A step-by-step search among crystals that contain molybdenum for a target formation energy

Here is our question. Which of 17 crystals that contain molybdenum has a formation energy of −0.42 eV/atom, within 0.07 eV/atom? We calculate the formation energy for one candidate at a time, using r2SCAN in the unnamed code.

For each candidate, the mean nearest-neighbour distance has been calculated before. These values are collected below.

```
candidate   structure  mean nearest-neighbour distance (Å)
Al2WMo5         P-4m2                                2.545
Al5Mo3         P4/mmm                                2.689
WMoC2           P-6m2                                2.196
Ti3MoN4          Pmmm                                2.107
Ti2MoGe2       P4/mbm                                2.536
TiCo3Ru3Mo         Pm                                2.549
TiMo3N4         P-3m1                                2.153
Zr2MoN       P6_3/mmc                                2.446
Mo2P3           P-6m2                                2.323
MoP          P6_3/mmc                                2.450
WMo2Si6          C222                                2.555
Ti3Mo2           R-3m                                2.641
BaMoO4         I4_1/a                                1.935
W5Mo3          P4/mmm                                2.737
NbCrMo           P3m1                                2.670
AgIrRuMo         P3m1                                2.676
CrMo3N4         P-3m1                                2.118
```

Earlier work on crystals that contain molybdenum gives us a hint. If the mean nearest-neighbour distance is larger, the formation energy is mostly higher as well. We follow this hint when choosing.

Let us begin with Ti2MoGe2. Its formation energy is −0.60 eV/atom.

This result is too low. So we pick a crystal with a larger mean nearest-neighbour distance. We choose Ti3Mo2, whose mean nearest-neighbour distance is 2.641 Å. It gives −0.11 eV/atom.

A linear estimate from the last two results places the target near a mean nearest-neighbour distance of 2.575 Å. The closest remaining candidate is WMo2Si6, at 2.555 Å, giving −0.38 eV/atom.

This crystal fits. The search is over.